At which biaxial strain in the (001) plane does the volume per atom of Sc2FeBiO6 (Cm) come to 17.287 Å³, give or take 0.050 Å³? We answer this with PBEsol runs in VASP 6.6.1. The available settings are limited to -2, -1, 0, +1 and +2 %, and the answer must be sought among these.

The first run, at 0 %, gives 17.017 Å³. With the value too low and knowing that stretching a crystal usually gives it more volume, we step over to +1 %. That run gives 17.252 Å³. This falls within the tolerance of the target, and the search ends after two runs.